### Finding the biaxial strain in the (11-20) plane at which ZnO (wurtzite) reaches a chosen strain normal to the plane

We wish to determine the biaxial strain in the (11-20) plane that brings the strain normal to the plane of ZnO (wurtzite) to 3.2 %, to within 0.3 %. The calculations are made in VASP with PBE. In the present case, a calculation can be run at -3, -1.5, +1.5 and +3 % only.

To begin with, we try +3 %, and the result is -2.9 %. The current value is too low. From physics we expect the following: a crystal that is stretched in a plane usually gets thinner across it. Following this, we continue with +1.5 % and obtain -1.5 %. If we draw a straight line through the last two runs, it meets the target at roughly -3.5 %. We therefore take the nearest available setting, -3 %, and obtain 3.4 %. This is within the tolerance of the target, so the search ends here after three runs.